The search looks among 11 crystals of two elements for one with a band gap of 1.693 eV, within 0.200 eV. Each candidate is calculated in turn with PBE0 in the unnamed code. Earlier calculations give the mean nearest-neighbour distance of each candidate. The table below lists them.

```
candidate	structure	mean nearest-neighbour distance (Å)
TiO2	I4_1/amd	1.93
CdO	R3m	2.19
Ta2O5	C2/c	1.89
TiO2	rutile	1.94
ZnSe	wurtzite	2.47
HfO2	rutile	2.09
HgSe	wurtzite	2.67
SnO2	I4_1/amd	2.05
V2O5	C2/c	1.67
SiO2	Pa-3	1.81
ZnO	R3m	1.98
```

The search was guided by earlier results for crystals of two elements. In these, the band gap is mostly smaller where the mean nearest-neighbour distance is larger. The search starts with SnO2. The result is 4.201 eV. This is too high. A crystal with a larger mean nearest-neighbour distance is next. This is CdO, with a mean nearest-neighbour distance of 2.19 Å. It gives 1.742 eV. This crystal is the one sought. The search needed two runs in total.